Target: band gap of Si (P6_3/mmc) equal to 0.45 eV, within 0.01 eV. The biaxial strain in the (11-20) plane needed is found from PBE calculations in VASP. The available settings are limited to 0, +1, +2 and +3 %.

A first run at 0 % gives 0.59 eV.

With the first value too high and the first setting already at the edge of the range, all remaining candidates lie on one side. The run at +1 % followed, giving 0.52 eV.

By a straight line through the two latest results, the target lies at about +2.0 %. The run at +2 %, nearest to it, gives 0.45 eV.

This meets the target: +2 %, with 0.45 eV, after three runs.

All runs are collected below in the order performed.

\begin{tabular}{lr}
\hline
strain (\%) & band gap (eV) \\
\hline
0 & 0.59 \\
1 & 0.52 \\
2 & 0.45 \\
\hline
\end{tabular}